The question is which of 15 crystals with the zinc-blende structure has a band gap of 4.277 eV, to within 0.080 eV. The band gap is calculated for one candidate at a time with PySCF at the PBEsol level. Structural relaxation had been carried out in advance with r2SCAN.

Each candidate's mean atomic mass is known from the outset and appears in the table that follows.

```
candidate,mean atomic mass (u)
MoN,54.98
SnSb,120.23
InBi,161.90
BN,12.41
InP,72.90
GeSn,95.67
GaAs,72.32
RuSi,64.58
ZnS,48.72
HgTe,164.09
InAs,94.87
GeC,42.32
AlP,28.98
GaSb,95.74
AlSb,74.37
```

In earlier results for crystals with the zinc-blende structure, the mean atomic masses and band gaps have mostly moved in opposite directions, a higher mean atomic mass usually meaning a smaller band gap. The selection follows this pattern.

We begin with InP, which gives 0.490 eV. The next candidate, BN, has a lower mean atomic mass, namely 12.41 u, since the last result was too low. Its value is 4.319 eV. As the value lies within the tolerance of the target, this crystal is the one sought, found after two runs.